The question here is which pressure brings the minimum direct gap of SiGeO4 (P-3m1) to 5.62 eV within 0.02 eV. It is answered with HSE06@PBE calculations in GPAW. The calculations used crystal structures that had been relaxed beforehand with PBE. The choice is limited to 0, 2, 4 and 6 GPa, because runs were possible only at these settings.

The first run, at 6 GPa, gives 6.07 eV.

With the first run at the limit of the range and its value too high, only the settings on the far side were left to try. 4 GPa came next and gave 5.94 eV.

A linear estimate from the last two runs puts the target at about -0.9 GPa, so the next run is at 0 GPa, the nearest setting available. It gives 5.62 eV.

This is within the tolerance, so the search ended after three runs.

The following table gives every run from this section in the order of calculation.

```
pressure (GPa),minimum direct gap (eV)
6,6.07
4,5.94
0,5.62
```